Finding the strain along [1-100] under uniaxial stress that brings SiC (P6_3mc) to a chosen band gap

This search asks which strain along [1-100] under uniaxial stress gives SiC (P6_3mc) a band gap of 2.453 eV, to within 0.007 eV. Each step is an r2SCAN calculation in the unnamed plane-wave code. Before these calculations, PBEsol relaxes the crystal structures. Each candidate setting must come from this list: 0, +0.8, +1.6 and +2.4 %.

Starting at +1.6 %, we get 2.514 eV. We are above the target but cannot yet tell which way to move, so the next run uses 0 % and returns 2.599 eV. A linear estimate places the target around +2.75 %. We take the nearest setting, +2.4 %, and obtain 2.457 eV. That is within the tolerance, so the search stops here.